## Locating a crystal with a given minimum direct gap among crystals that contain caesium

A minimum direct gap of 4.0 eV is wanted, within 0.1 eV. The candidates are 14 crystals that contain caesium. Each is calculated in turn, with r2SCAN in VASP 6.6.1. The crystal structures were relaxed beforehand with PBEsol. This is a different method. Known values of mean atomic mass are given for all candidates in the following table.

```
candidate     structure  mean atomic mass (u)
CsLiSe2        P6_3/mmc                  74.4
CsKICl           P4/mmm                  83.6
Cs4TiSnCl12      P4/mmm                  62.4
Cs2CuBiF6         Fm-3m                  65.2
CsPbBr3            Amm2                 116.0
Cs4MgAs2Cl12       R-3m                  59.5
Cs2SnPbI6          P4/m                 135.3
Cs2MgHfBr6        P-3m1                  94.8
Cs3Sb2Cl9          P321                  68.7
Cs4PCl            P-6m2                  99.7
Cs2CdSe2O6         R-3m                  57.5
Cs2LiBiBr6       P4/mmm                  96.1
Cs2InTlH6         Fm-3m                  59.1
Cs3TaO8           I-42m                  59.0
```

Earlier results for crystals that contain caesium show that those with a higher mean atomic mass mostly have a smaller minimum direct gap. This is used to guide the choice.

1. The first candidate is Cs3Sb2Cl9. Its minimum direct gap comes out as 2.5 eV.
2. Too low a value is found. Next comes Cs2CdSe2O6, whose mean atomic mass is lower, at 57.5 u. The result is 4.6 eV.
3. By a linear estimate, a mean atomic mass of about 60.7 u is needed. The closest remaining candidate is Cs4MgAs2Cl12 (59.5 u). The result is 3.5 eV.
4. The value is too low. The next candidate, Cs3TaO8, has a lower mean atomic mass (59.0 u). For it, 4.1 eV is obtained.

With this crystal, the search is complete after four runs.